We want to find the strain along [010] under uniaxial stress at which CeSi (Pnma) attains a volume per atom of 23.17 Å³, to within 0.02 Å³. This is done with a series of calculations using PBE in VASP. The settings available for the runs are limited to -3, -2, -1 and 0 %.

Starting at -2 %, we obtain 23.04 Å³. The result up to this point is too low. It is known that stretching a crystal usually gives it more volume, so the setting has to be shifted accordingly, and with -1 % the calculation gives 23.16 Å³. This meets the target of 23.17 Å³ within the tolerance, and so the search is finished.